Adjusting the pressure to reach a set density in HfTi3O8 (C222)

Using PBEsol in SIESTA 5.4.2, we determined the pressure required for the density of HfTi3O8 (C222) to equal 5.42 g/cm³ within 0.02 g/cm³. Runs are available at 0, 4, 8, 12 and 16 GPa and at no other settings.

The first calculation, at 16 GPa, gave 5.63 g/cm³. The value obtained so far was too high. Since pressure raises the density, the next run used 8 GPa, which gave 5.42 g/cm³. The result is within the tolerance, and no further runs were needed. In total the search took two runs.